The aim is to set the biaxial strain in the (0001) plane so that ZrHf4Se10 (P-3m1) reaches a volume per atom of 25.197 Å³, to within 0.070 Å³. Calculations with PBE+D3(BJ) in VASP are used for this. Only a fixed set of settings is allowed: -1.2, 0, +1.2 and +2.4 %.

A first calculation at 0 % gives 24.268 Å³. So far the value is too low. Since stretching a crystal usually gives it more volume, the search moves to +2.4 %. The result is 25.195 Å³. This is within the tolerance, so the search ends.